For AlN (wurtzite), we look for the thickness of a film with (11-20) faces that gives an electron affinity of 2.952 eV within 0.020 eV. The electron affinity is calculated with PBE, using Quantum ESPRESSO 7.5. Only the following settings can be used in a run: 4.7, 6.3, 7.8 and 9.4 Å.

Run 1 is at 9.4 Å and gives 2.868 eV.

The result of the first run, made at the edge of the range of settings, was below the target. This leaves settings on one side only. Of these, 7.8 Å is run next, with the result 2.952 eV.

This is within the tolerance, so the search ends.